## Dependence of the band gap of ZnGa2O4 (spinel) on share of Ga replaced by Sc

This entry determines the share of Ga replaced by Sc at which the band gap of ZnGa2O4 (spinel) reaches 2.880 eV, within 0.030 eV, using PBEsol calculations in VASP. Structural relaxation preceded these calculations and was done with PBE. Of all possible settings, only 0, 25, 50, 75 and 100 % are covered by calculations.

The first run, at 50 %, gives 2.461 eV. The result falls short of the target. To find the direction, a second run follows at 25 % and yields 2.318 eV. The last step went the wrong way, so the next run is on the other side, at 75 %. It gives 2.756 eV. The last two runs, joined by a straight line, point to roughly 89 %. 100 % is the closest setting available and yields 2.891 eV. With that, the result lies within the tolerance, and the search stops after four runs.

All runs are collected in the following table, in the order carried out.

| share replaced (%) | band gap (eV) |
|---|---|
| 50 | 2.461 |
| 25 | 2.318 |
| 75 | 2.756 |
| 100 | 2.891 |